Problem: find the pressure for which the density of HfSi3Ge2C2 (P3m1) is 6.048 g/cm³, within 0.030 g/cm³. Method: calculations with PET-OMat-S, carried out in UPET 0.3.1. Keep in mind that the crystal can be computed at 0, 3, 6 and 12 GPa only.

Starting at 12 GPa, we obtain 6.440 g/cm³. It is known that pressure raises the density. Since the value so far is too high, this points the search toward 6 GPa, and that setting gives 6.196 g/cm³. From a straight line through the two latest points, the target should be near 2.4 GPa. At 3 GPa, the nearest possible setting, we get 6.063 g/cm³. This meets the target of 6.048 g/cm³ within the tolerance, and the search ends.